The question here is at which biaxial strain in the (110) plane the mean nearest-neighbour distance of TaC (rock salt) reaches 2.2258 Å, within 0.0005 Å. We'll answer it with PBEsol calculations in the unnamed code. We can only run it at 0, +0.75, +1.5 and +2.25 %, so those are the settings to pick from.

The first run, at 0 %, gives 2.2200 Å.

So far the result is too low. The physics helps here: stretching a crystal usually moves its atoms apart. Following that, we pick +1.5 %, which comes out at 2.2256 Å. That's within the tolerance of the target, so we can stop here.